This search targets a density of 4.385 g/cm³, within 0.100 g/cm³, for Pb2SO5 (C2/m), varying the share of Pb replaced by Ba. All runs use PBE in VASP. Runs can be performed at 0, 25, 50, 75 and 100 %, and at no other setting.

The search starts at 75 %, with a result of 4.849 g/cm³. Too high so far. The direction cannot be inferred from a single run, so the next run is at 100 %, with a result of 4.355 g/cm³. The deviation from the target is within the tolerance. The search therefore ends. Interpolation between the runs gives about 98.5 % as the setting for exactly 4.385 g/cm³.